The aim is to find the biaxial strain in the (110) plane at which the minimum direct gap of ZrSiO4 (I4_1/amd) reaches 4.69 eV within 0.03 eV. Each run uses PBEsol in the unnamed code. Only the settings 0, +1.5, +3 and +4.5 % are available for calculation.

The first run, at 0 %, gives 4.95 eV. At the starting setting, which lies at one end of the range, the value came out too high. All remaining candidates lie on one side of this setting. Of these, +3 % was run next. Its result is 4.78 eV. Drawing a straight line through the last two runs gives about +4.6 %. At +4.5 %, the nearest available setting, the result is 4.63 eV. The results for +3 % and +4.5 % lie on either side of the target of 4.69 eV. These two settings are neighbours in the available set. Both results miss the tolerance. The nearer one belongs to +4.5 % and equals 4.63 eV. The target would be reached at about +3.9 % on a straight line between them.